For Ge (diamond), the question is which share of Ge replaced by B gives a lattice parameter a of 5.5599 Å, with a tolerance of 0.0100 Å. The runs use PET-MAD-S 1.6 in UPET. Calculations are available only at 0, 3.12, 6.25 and 12.5 %.

A first run at 12.5 % yields 5.4524 Å. At the first setting, which lies at the edge of the range, the value was too low. The search continues on the only side left, with 3.12 %, and the result is 5.6213 Å. A straight line through the last two runs reaches the target at about 6.5 %. The nearest available setting is 6.25 %, which gives 5.5621 Å. Since the value is now within the tolerance, no further runs are needed. The search took three runs in all.